# Screening mean nearest-neighbour distances of crystals that contain tungsten

Which of 10 crystals that contain tungsten has a mean nearest-neighbour distance of 2.4880 Å, within 0.0200 Å? Candidates are calculated one at a time with MACE-MPA-0 in MACE 0.3.16.

Candidates and their known mean atomic mass:

```
candidate	mean atomic mass (u)
TiW3 (Cmmm)	150
Ta7WSi2C6 (Cm)	99
WMo2O9 (Cmmm)	43
Fe3RuW2 (Ama2)	106
Al4Pt2W3 (C222)	117
Ti4WC5 (R-3m)	44
TiIrRuW (P4mm)	131
TaW6 (C2/m)	183
TiAl4W (F222)	57
Ba2SrWO6 (R-3)	64
```

Within crystals that contain tungsten, earlier results mostly pair a higher mean atomic mass with a larger mean nearest-neighbour distance. The selection follows this. The search starts with TiIrRuW, whose mean nearest-neighbour distance comes out at 2.5491 Å. Above target, so the next pick is Al4Pt2W3, whose mean atomic mass, 117 u, is lower. Result: 2.6481 Å. The result for Al4Pt2W3 moved away from the target, against the rule of thumb, so mean atomic mass is not all that counts. The search goes on. With the value too high, Ta7WSi2C6 comes next for its lower mean atomic mass of 99 u, and it gives 2.1337 Å. The two most recent results, joined by a straight line, point to a mean atomic mass of roughly 111 u. Fe3RuW2, with 106 u, is the nearest remaining candidate, and its calculation gave 2.4775 Å. Found it. This crystal meets the tolerance after four runs.